# Searching crystals that contain gallium for a given density

Which of 11 crystals that contain gallium has a density of 5.231 g/cm³, within 0.060 g/cm³? I worked through them one at a time with r2SCAN+D3(BJ) calculations in VASP 6.6.1. These are the candidates and their mean atomic mass, which I already had.

```
candidate      structure  mean atomic mass (u)
Ga2In6Te3Se5          Pm                   100
GaSb               I-4m2                    96
Ga3In5Se8           P3m1                    88
Ga5In3Se6S2         P3m1                    77
AlGa2In3Se3S3         Cm                    70
GaB2N3             P-6m2                    22
GaSb3Te2Se2S2         Cm                    91
Ga2In2Sb3As           Pm                   101
Al4Ga2Sb3P3           Pm                    59
Ga8Te3Se5           P3m1                    83
GaSb3Te2S4            Cm                    82
```

In earlier results for crystals that contain gallium, the ones with a higher mean atomic mass mostly had a higher density, which is what I used here.

For GaB2N3, my first candidate, the density is 3.382 g/cm³.

To bring the value up, Al4Ga2Sb3P3 is chosen for its higher mean atomic mass (59 u). Result: 4.024 g/cm³.

The value is too low, so GaSb3Te2Se2S2 is tried next for its higher mean atomic mass of 91 u. It gives 5.558 g/cm³.

The straight line through the last two points hits the target around a mean atomic mass of 84 u. Ga8Te3Se5 is closest among the rest, with 83 u, and gives 5.202 g/cm³.

So this is the crystal I was looking for.